## Which of the crystals that contain nitrogen meets a target Debye temperature

Among 9 crystals that contain nitrogen, which one reaches a Debye temperature of 731.36 K, within 20.00 K? Calculations with SevenNet-l3i5+D3(BJ) in SevenNet go through them one at a time. Each candidate's volume per atom is available from earlier work, summarised here:

```
candidate    structure  volume per atom (Å³)
Sc8AlGaN10        R-3m                10.749
AlCuNCl           P3m1                13.665
YSc4N5            C2/m                11.890
YInN2             C2/m                13.604
ScAl2GaN4         P4mm                 9.380
Ta6NbSbN8O8         P1                13.661
YGaIn4N6            P3                15.274
Sc4AlN5           R-3m                10.608
Mg2SiGeN4           Pc                11.203
```

Earlier results for crystals that contain nitrogen show that those with a larger volume per atom mostly have a lower Debye temperature, which helps guide the choice.

We start with AlCuNCl. Its Debye temperature comes out at 463.52 K. Since the value falls short, we turn to Mg2SiGeN4, with a smaller volume per atom of 11.203 Å³. The result is 723.20 K. That matches 731.36 K closely enough, so this crystal is the one.